Calculations with PBEsol in the unnamed plane-wave code determine at which biaxial strain in the (10-10) plane the mean nearest-neighbour distance of Zn2CdHgS4 (P3m1) reaches 2.381 Å, to within 0.001 Å. The accessible settings are limited to -1, 0, +1 and +2 %.

Run one, at -1 %: 2.365 Å. It is known that stretching a crystal usually moves its atoms apart. The value so far is too low, so the search continues with 0 %, which yields 2.374 Å. Drawing a straight line through the last two points puts the target near +0.8 %. At +1 %, the nearest available setting, the value is 2.381 Å. This is within the tolerance, so the search ends.